Here is the search for a surface energy of 1.32 J/m², within 0.09 J/m², among 13 films that contain niobium. The surface energy was calculated for one candidate at a time, with MACE-MPA-0 in MACE 0.3.16. The candidates' mean nearest-neighbour distances, from calculations done earlier, are set out in this table:

| candidate | crystal structure | film | mean nearest-neighbour distance (Å) |
|---|---|---|---|
| YNbO4(110) | C2/c | 9.6 Å | 1.9597 |
| Ta2NbCN2(010) | Amm2 | 4.6 Å | 2.0455 |
| Nb3VN4(11-20) | P-6m2 | 4.4 Å | 2.0489 |
| NbSi2(0001) | P6_222 | 11.0 Å | 2.5921 |
| ZrHfTa2NbC5(010) | Imm2 | 6.8 Å | 2.2057 |
| NbAlO4(100) | C2/m | 17.4 Å | 1.8829 |
| NbGaO4(110) | C2/m | 7.2 Å | 1.8587 |
| Nb2O5(110) | C2/m | 7.3 Å | 1.8529 |
| NbW2Mo2(010) | Fmmm | 6.7 Å | 2.7216 |
| Ta2NbN3(010) | Imm2 | 13.5 Å | 2.0324 |
| NbMnP2(10-10) | P-3m1 | 8.6 Å | 2.3696 |
| NbRuSb(110) | half-Heusler | 10.9 Å | 2.6349 |
| TaNbSi(11-20) | P3m1 | 5.0 Å | 2.5359 |

I chose candidates with one trend in mind: in earlier results for films that contain niobium, those with a larger mean nearest-neighbour distance tend to have a higher surface energy. The first candidate was NbRuSb(110), with a surface energy of 1.68 J/m². Too high, so I moved to a crystal with a smaller mean nearest-neighbour distance, namely TaNbSi(11-20) (2.5359 Å), which gave 1.79 J/m². So TaNbSi(11-20) broke the rule of thumb by moving away from the target, and the mean nearest-neighbour distance isn't all that matters. The search carries on from here. Being above the target, this pointed towards a smaller mean nearest-neighbour distance, so I took NbMnP2(10-10) next, with a mean nearest-neighbour distance of 2.3696 Å, and got 1.33 J/m². This crystal fits the target, so no further candidates needed checking.